At what biaxial strain in the (11-20) plane does the volume per atom of SiO2 (P3_121) come to 14.238 Å³, within 0.040 Å³? This is answered by calculations with PBE, carried out in VASP. The data set contains runs for 0, +1, +2 and +3 %, and for no other settings.

Starting at 0 %, the calculation gives 13.430 Å³. The value so far is too low. Since stretching a crystal usually gives it more volume, the next run uses +2 %, which gives 13.985 Å³. A straight line through the last two runs reaches the target at about +2.9 %. The nearest available setting is +3 %, which gives 14.230 Å³. This is within the tolerance, and the search ends after three runs.